PBE calculations in the unnamed code, done one candidate at a time, are used to find which of 14 mercury-doped crystals has a change in volume per atom within 0.200 % of 0.971 %.

For each candidate, the distance to the site's neighbours is available from earlier calculations:

```
candidate	crystal structure	defect	mean distance to neighbours (Å)
Ga2In2As3P	R3m	Hg-doped, cell of 32 atoms	2.608
ZrHfAl4C5	R3m	Hg-doped, cell of 33 atoms	2.268
InBO3	R-3c	Hg-doped, cell of 40 atoms	2.031
AuPS4	I-4	Hg-doped, cell of 24 atoms	2.589
ScAlIn2N4	P-42m	Hg-doped, cell of 32 atoms	2.322
Sc3InN4	Pmm2	Hg-doped, +2% biaxial strain in the (001) plane, cell of 32 atoms	2.371
CdS	I-4m2	Hg-doped, +2% biaxial strain in the (001) plane, cell of 32 atoms	2.602
Mg2AgPd	Cmmm	Hg-doped, +1.2% biaxial strain in the (110) plane, cell of 32 atoms	3.101
AlGa3In2As6	P3m1	Hg-doped, cell of 48 atoms	2.651
Al3Ga5N8	P3m1	Hg-doped, cell of 48 atoms	2.232
InCoCuSb	Pmn2_1	Hg-doped, cell of 32 atoms	2.688
AlGaIn2O6	R3	Hg-doped, cell of 40 atoms	2.263
Zn2Al5	C2/m	Hg-doped, cell of 35 atoms	2.930
MnIn2FeO6	P-6m2	Hg-doped, cell of 30 atoms	2.399
```

We can use a trend from earlier results for mercury-doped crystals: those with a larger distance to the site's neighbours mostly show a smaller change in volume per atom.

First, Hg-doped Al3Ga5N8 is calculated, with a result of 1.701 %. The result is too high. Going to a larger distance to the site's neighbours leads us to Hg-doped Sc3InN4 (distance to the site's neighbours 2.371 Å), with a result of 0.887 %. That is within the tolerance, so the search ends with this crystal.